We look for the strain along [010] under uniaxial stress at which MoB (Cmcm) has a uniaxial stress of −7.454 GPa. A result within 0.800 GPa of this counts as a match. All runs use HSE06 in the unnamed code. Only the following settings are open to us for calculations: -1.6, -0.8, +0.8 and +1.6 %. Any answer must come from one of these.

Our first calculation is at −0.8 %, and the result is −3.898 GPa. Let us use what we know from physics. The current value is too high, and more stretching needs more tensile stress. That points us toward −1.6 %, and the calculation gives −7.919 GPa. We have reached −7.454 GPa within the tolerance, and the search ends here. To hit −7.454 GPa exactly, we would need a setting of about −1.507 %, as an interpolation between the runs shows.